### Finding the strain along [110] under uniaxial stress at which SiO2 (rutile) reaches a given maximum zone-centre phonon frequency without LO shift

We wish to determine the strain along [110] under uniaxial stress for which SiO2 (rutile) has a maximum zone-centre phonon frequency without LO shift of 940.03 cm⁻¹, allowing a tolerance of 2.00 cm⁻¹. Each trial is a calculation with PBEsol, carried out in Quantum ESPRESSO. The search is restricted to the settings at which runs can be performed, namely -2, -1, 0, +1 and +2 %.

The calculation at 0 %, our starting point, gives 926.60 cm⁻¹. The value falls short of the target, but one run does not tell us which way to proceed. We therefore try +2 %, which gives 908.78 cm⁻¹. The result moved away from the target. A run on the opposite side, at -1 %, yields 938.75 cm⁻¹. The result therefore meets the target within the tolerance. In total, three runs were needed.